At which pressure does the lattice parameter b of WMoP2I2 (Pmc2_1) come to 12.50 Å, to within 0.03 Å? This is answered here by r2SCAN+D3(BJ) calculations using VASP 6.6.1. No settings other than 0, 1, 2 and 4 GPa are available for runs.

The first run, at 0 GPa, gives 12.69 Å.

A value that is too high has been obtained up to this point. Given that pressure usually shortens the lattice parameters, the next run is made at 1 GPa. The result is 12.48 Å. With this result inside the tolerance, the search is complete after two runs.